I wanted to find the strain along [111] under uniaxial stress at which MgO (rock salt) had a transverse strain of −0.67 %, to within 0.07 %, and ran rigid-ion Morse calculations in LAMMPS to find it. I was limited to runs at -3, -1.5, +1.5 and +3 %, so no intermediate settings were tried.

My first run was at −1.5 %. It gave 0.38 %. With the result too high, I used the fact that a crystal that is stretched in one direction usually shrinks across it to pick the side of the next step. +1.5 % gave −0.34 %.

A straight line through the last two runs reached the target at about +2.9 %. The nearest available setting was +3 %, which gave −0.66 %. That met the target: at +3 % the value was −0.66 %, against −0.67 %, after three runs in total.